We want to find the strain along [110] under uniaxial stress at which the mean nearest-neighbour distance of Ta2ZnO6 (P4_2/mnm) reaches 2.0084 Å, within 0.0004 Å. We answer this with calculations using PBE in VASP 6.6.1. Only the following settings are possible for the runs: -2.4, -1.6, -0.8 and 0 %.

We start at 0 %. The result is 2.0093 Å. It is known that stretching a crystal usually moves its atoms apart. The current value is too high, so the next setting was -1.6 %. This run gave 2.0058 Å.

The target falls between the runs at -1.6 % and 0 %. The next run is at -0.8 %, in between. It gives 2.0082 Å. This is within the tolerance of the target, so the search ends.